### Picking one of the crystals with the cubic perovskite structure by its volume per atom

The task is to find which of 9 crystals with the cubic perovskite structure reaches a volume per atom of 13.35 Å³ ±1.00 Å³. Candidates are run one by one with AM05 in Quantum ESPRESSO.

Candidates and their known mean atomic mass:

| candidate | mean atomic mass (u) |
|---|---|
| BaTiO3 | 47 |
| BaPbO3 | 79 |
| SrTiO3 | 37 |
| KPdF3 | 41 |
| CaTiO3 | 27 |
| PbTiO3 | 61 |
| CsCaBr3 | 83 |
| CsGeI3 | 117 |
| LiNbO3 | 30 |

For crystals with the cubic perovskite structure, previous calculations show mean atomic mass and volume per atom mostly rising together: a higher mean atomic mass, a larger volume per atom. The choice follows from that.

Starting with CsGeI3: 41.04 Å³. Above the target. A lower mean atomic mass is tried with BaTiO3 (47 u), which gives 12.67 Å³. That is the one, so no further candidates need to be checked.